# Search over strain along [010] under uniaxial stress for a specified band gap of TaNbO5 (C2/m)

This memo sets out a search for the strain along [010] under uniaxial stress giving TaNbO5 (C2/m) a band gap of 4.054 eV within 0.010 eV, using HSE06@PBE calculations in GPAW 26.7.0. Relaxed structures from r2SCAN served as the starting point for these calculations. Calculations can only be run at the following settings: -3.6, -2.4, -1.2 and 0 %.

At 0 % the result is 3.702 eV.

The first result, taken at the end of the range, falls short of the target. That leaves settings on one side only, and −1.2 % is tried next, giving 3.929 eV.

On a linear estimate the target lies at roughly −1.9 %, so the next run was at −2.4 %. It gives 4.056 eV.

This meets the target of 4.054 eV within tolerance. The search is complete after three runs.